Adjusting the strain along [0001] under uniaxial stress to obtain the required mean nearest-neighbour distance in Si2Ge (P3m1)

This section determines, by PBEsol calculations in GPAW 26.7.0, the strain along [0001] under uniaxial stress that brings the mean nearest-neighbour distance of Si2Ge (P3m1) to 2.360 Å with a tolerance of 0.001 Å. Calculations can be run only at the following settings: -3, -2, -1 and 0 %.

The search begins at −1 %, where the value is 2.371 Å. The value so far is too high. Since stretching a crystal usually moves its atoms apart, the next setting lies on the side this indicates, and −3 % gives 2.350 Å. On a linear estimate from the two most recent runs, the target lies near −2.0 %. A run at −2 %, the nearest available setting, gives 2.360 Å. The result is within tolerance, which concludes the search.